This section determines the biaxial strain in the (11-20) plane that gives GaInN2 (P3m1) a volume per atom of 13.9 Å³, within 0.1 Å³, from PBEsol calculations in VASP 6.6.1. The available settings are limited to -3, -1.5, 0, +1.5 and +3 %.

We start at 0 % and obtain 13.4 Å³.

The current value is too low. Since stretching a crystal usually gives it more volume, the next run uses +3 % and gives 13.9 Å³. The result meets the target of 13.9 Å³ within the tolerance, so the search stops after two runs.